# Matching a wanted mean nearest-neighbour distance among crystals of three elements

Goal: find which of 8 crystals of three elements has a mean nearest-neighbour distance of 3.06 Å, within 0.04 Å. Candidates are calculated one at a time with MACE-MPA-0 in MACE 0.3.16. The candidates and their known mean atomic masses are listed below.

| candidate | structure | mean atomic mass (u) |
|---|---|---|
| GaAlAs2 | R3m | 62 |
| RbNaO | P4/nmm | 41 |
| InSnTe2 | P4/mmm | 122 |
| Ca2TeSe | P4mm | 72 |
| Cr3FeO6 | R3 | 31 |
| Al2GaAs3 | I-4m2 | 58 |
| Si3Ge3N8 | P31c | 30 |
| Cd2TeSe | P-6m2 | 108 |

The choice is guided by earlier results for crystals of three elements: there, a higher mean atomic mass mostly means a larger mean nearest-neighbour distance.

Run 1, RbNaO: 2.38 Å. This is too low, so next is a crystal with a higher mean atomic mass: Ca2TeSe, with 72 u. It gives 3.04 Å. This is the crystal that was looked for, and the search ends.